Matching a required mean nearest-neighbour distance within a set of crystals of space group C2/m

Which of 12 crystals of space group C2/m has a mean nearest-neighbour distance of 1.9659 Å, within 0.0300 Å? The mean nearest-neighbour distance is calculated with PBE+D3 in CP2K 2026.2, one candidate at a time.

The table gives the mean atomic mass of every candidate, already known before the search.

```
candidate,mean atomic mass (u)
Li2AlGaO4,21.82
Bi4PIO4,105.78
CdSnO3,55.82
CdCu2SnO4,52.78
La2LuAlO6,57.58
InAgCl4,60.75
BiSbTe2Se,132.98
InAuCl4,75.60
Bi4PClO4,96.63
Ge2Sn,87.99
As,74.92
InCuCl4,53.36
```

In earlier results for crystals of space group C2/m, a larger mean nearest-neighbour distance was mostly found together with a higher mean atomic mass. This steers the choice.

Run 1: InAgCl4, with a mean nearest-neighbour distance of 2.5761 Å. That is above the target. Moved to a lower mean atomic mass with Li2AlGaO4, at 21.82 u. Result: 1.9788 Å. This crystal meets the target of 1.9659 Å. Search ended after two runs.